Goal: find which of 10 crystals that contain zirconium has a density of states near the Fermi level of 0.454 states/eV per atom, within 0.010 states/eV per atom. Candidates are calculated one at a time with PBE in ABINIT. Structures come from an earlier relaxation with PBEsol.

Known mean atomic masses of the candidates:

<table>
<tr><th>candidate</th><th>structure</th><th>mean atomic mass (u)</th></tr>
<tr><td>Zr2Ti2VN5</td><td>R-3m</td><td>39.92</td></tr>
<tr><td>MgZrRuSn</td><td>F-43m</td><td>83.83</td></tr>
<tr><td>ZrTaSi2</td><td>Immm</td><td>82.09</td></tr>
<tr><td>ZrB2</td><td>P6/mmm</td><td>37.61</td></tr>
<tr><td>LiZrPt2</td><td>Heusler</td><td>122.08</td></tr>
<tr><td>ZrHf3</td><td>Pmm2</td><td>156.67</td></tr>
<tr><td>Sr2ZrNbO6</td><td>P4/mmm</td><td>45.54</td></tr>
<tr><td>ZrCdH6</td><td>R-3m</td><td>26.21</td></tr>
<tr><td>Zr2Mo2C3N</td><td>R-3m</td><td>53.05</td></tr>
<tr><td>ZrNb3Si4</td><td>Pm</td><td>60.29</td></tr>
</table>

Among crystals that contain zirconium, a higher mean atomic mass has mostly gone with a higher density of states near the Fermi level in earlier results, and the choice follows this.

Sr2ZrNbO6 comes first and gives 0.203 states/eV per atom.

Below target. The next candidate, MgZrRuSn, has a higher mean atomic mass of 83.83 u and gives 0.450 states/eV per atom.

This is the crystal that was looked for, and the search ends.